# Finding the biaxial strain in the (001) plane that gives Ta2O5 (Cmmm) a chosen density

Which biaxial strain in the (001) plane gives Ta2O5 (Cmmm) a density of 7.14 g/cm³, within 0.01 g/cm³? We find out by calculation with revPBE in the unnamed code. Only the settings 0, +0.75, +1.5 and +2.25 % are open to us.

The search starts at 0 %, which gives 7.34 g/cm³.

So far the value is too high. We know that stretching a crystal usually lowers its density. The search therefore moves to +0.75 %. The result is 7.24 g/cm³.

The last two runs define a straight line. That line hits the target at roughly +1.50 %. The run at +1.5 %, the nearest setting, gives 7.14 g/cm³.

This falls within the tolerance. No further runs are needed.